Here's a search for the pressure at which Ga2BAs3 (P3m1) has a lattice parameter a of 3.8095 Å (tolerance 0.0010 Å). All runs are r2SCAN, done in GPAW. We can only run at 0, 0.5, 1 and 1.5 GPa, which means the closest match among those is the best we can report.

I started at 0 GPa and got 3.8175 Å. As the value is too high and pressure usually shortens the lattice parameters, the search shifts to 1 GPa. That run gave 3.8017 Å. A straight line through the last two runs hits the target at about 0.51 GPa. The nearest setting available is 0.5 GPa, which gives 3.8094 Å. Good enough, as it's inside the tolerance, and the search ends there.